The question here is which of 12 crystals that contain lead has a minimum direct gap of 1.64 eV, within 0.03 eV, where the minimum direct gap is calculated with PBEsol in the unnamed code one candidate at a time. Earlier calculations already give the formation energy of each candidate, as listed in the table below.

| candidate | structure | formation energy (eV/atom) |
|---|---|---|
| LaTaPb2O6 | I4/m | −2.303 |
| LaTaPb2O6 | Pmm2 | −2.263 |
| Mg2PbTe2Se | Cm | −0.675 |
| Zr2Pb3S7 | I4/mmm | −0.880 |
| K2PbO3 | Cmcm | −1.253 |
| Cs2Pb2Br3Cl3 | P4mm | −1.473 |
| CaTi2PbO6 | I-42m | −2.790 |
| Ba2TiPbO6 | Amm2 | −2.475 |
| PbZrO3 | cubic perovskite | −2.481 |
| ScPb2SbO6 | Amm2 | −1.850 |
| Zn2Pb2SeS3 | P3m1 | −0.494 |
| Ba2Sn3PbO9 | P4/mmm | −2.009 |

For crystals that contain lead, earlier results suggest that the formation energy and the minimum direct gap mostly move in opposite directions, so those with a higher formation energy tend to have a smaller minimum direct gap. This guides the choice. Starting with Zn2Pb2SeS3, the minimum direct gap is 1.19 eV. Below target. A candidate with a lower formation energy is taken: K2PbO3, formation energy = −1.253 eV/atom, giving 1.16 eV. The value for K2PbO3 moved against the expected direction, so the formation energy is not all that counts here. We proceed with the remaining candidates. Because the result is too low, we choose LaTaPb2O6 (Pmm2) next, whose formation energy of −2.263 eV/atom is lower. Its value is 1.98 eV. Fitting a straight line through the two most recent results gives a formation energy of about −1.844 eV/atom, and the nearest remaining candidate, ScPb2SbO6 at −1.850 eV/atom, yields 1.14 eV. The linear estimate from the last two results is a formation energy of about −2.096 eV/atom, so we take Ba2Sn3PbO9, whose formation energy of −2.009 eV/atom is nearest among those left. It gives 1.66 eV. Since the result agrees with the target value, 1.64 eV, within the tolerance, this is the crystal we wanted.